Using LDA in CP2K, I searched for the strain along [11-20] under uniaxial stress that brings the uniaxial stress of Si5Ge (P3m1) to -3.0 GPa, within 0.5 GPa. Runs can be done at -2.4, -1.2, +1.2 and +2.4 % and at no other setting.

I began with a run at +2.4 % and got 3.6 GPa.

The current value is too high. More stretching needs more tensile stress, so I chose -1.2 % as the next setting. It gave -2.1 GPa.

Since the last step helped but fell short, I moved on to -2.4 %, which gave -4.4 GPa.

No setting met the tolerance. The target of -3.0 GPa lies between the results for -2.4 % and -1.2 %, which are neighbouring settings, but neither result is close enough. The closer of the two is -1.2 %, at -2.1 GPa. A straight line between the two results reaches the target at about -1.7 %.